Picking a crystal by its transverse speed of sound from crystals that contain aluminium

Among 11 crystals that contain aluminium, which reaches a transverse speed of sound of 3.879 km/s to within 0.070 km/s? MACE calculations with MACE-MPA-0, one candidate at a time, will tell. Earlier calculations give the following volumes per atom for the candidates.

\begin{tabular}{lr}
\hline
candidate & volume per atom (Å³) \\
\hline
Al3In2As3P2 (Cm) & 24.44 \\
TiAl6Co (P-6m2) & 15.49 \\
Al2FeCo (Heusler) & 11.61 \\
AlInP2 (P-4m2) & 23.49 \\
NbAl5Ir2 (I4/mmm) & 15.03 \\
AlGa2AsP2 (P3m1) & 21.69 \\
Al2CoRu (I4/mmm) & 12.66 \\
AlGa3InAs4N (Cm) & 21.61 \\
AlGaInSb2As (Cm) & 29.67 \\
Al2NiAg (R3m) & 15.05 \\
Al2GaInSbAs3 (Cm) & 26.41 \\
\hline
\end{tabular}

In earlier results for crystals that contain aluminium, volumes per atom and transverse speeds of sound mostly move in opposite directions: a larger volume per atom, a lower transverse speed of sound. The selection follows this trend.

1. Starting with Al2NiAg, the transverse speed of sound comes out at 2.374 km/s.
2. Since that is too low, Al2FeCo, with a smaller volume per atom of 11.61 Å³, is next. Result: 4.476 km/s.
3. A straight line through the last two results puts the target at a volume per atom of about 12.59 Å³. Nearest among the rest is Al2CoRu (12.66 Å³), which gives 4.104 km/s.
4. The result is above the target. We move to a larger volume per atom and take NbAl5Ir2 (15.03 Å³), which gives 3.294 km/s.

No crystal was found. Judging by the results and the search rule, the volume per atom should lie between 12.66 Å³ and 15.03 Å³, yet every remaining candidate falls outside this interval. Closest was Al2CoRu, with 4.104 km/s.